Which of the 11 crystals of space group C2 has a band gap of 2.079 eV? A result within 0.200 eV is accepted, and the band gap is obtained for each candidate separately from r2SCAN+rVV10 calculations in VASP 6.6.1. All structures used here had been relaxed beforehand, with PBEsol. For all candidates, the mean atomic mass is known in advance. The values are as follows.

<table>
<tr><th>candidate</th><th>mean atomic mass (u)</th></tr>
<tr><td>AuAsP2O7</td><td>40.5</td></tr>
<tr><td>HfSi3O8</td><td>32.6</td></tr>
<tr><td>LaYTa2O8</td><td>59.8</td></tr>
<tr><td>ZrSi3O8</td><td>25.3</td></tr>
<tr><td>Zr2HfO6</td><td>50.8</td></tr>
<tr><td>In2Ag2Te3Se</td><td>113.4</td></tr>
<tr><td>NiAuSn6Bi2</td><td>138.6</td></tr>
<tr><td>TaNb3P4</td><td>72.9</td></tr>
<tr><td>ZrHf2Si2GeN8</td><td>49.2</td></tr>
<tr><td>Hf3Ge3N8</td><td>61.8</td></tr>
<tr><td>Ge4SnPb</td><td>102.7</td></tr>
</table>

Earlier results for crystals of space group C2 show a tendency for a higher mean atomic mass to go with a smaller band gap, and this tendency guides the search.

The first candidate is TaNb3P4, and its band gap is found to be 0.000 eV. This is too low, so a crystal with a lower mean atomic mass is taken next: AuAsP2O7, whose mean atomic mass is 40.5 u. It gives 2.362 eV. If the last two results are joined by a straight line, the target corresponds to a mean atomic mass of roughly 44.4 u. Among those not yet calculated, ZrHf2Si2GeN8 (49.2 u) is nearest, and the result is 2.081 eV. This crystal meets the target within the tolerance, and no further candidates are examined after three runs.